This section searches for the biaxial strain in the (001) plane that gives MoS3 (Pnma) a band gap of 3.994 eV, with a tolerance of 0.010 eV. All runs use non-SCC DFTB+LJ, as implemented in DFTB+. Structural relaxation was done separately, with r2SCAN+rVV10, before these calculations. The available settings are limited to -1.2, 0, +1.2 and +2.4 %.

At 0 %, the first run yields 3.929 eV.

The value is below the target. Since a single run gives no direction, a second run follows at +1.2 %, with 4.001 eV. At +1.2 % the value is 4.001 eV, which meets the target of 3.994 eV. The search took two runs.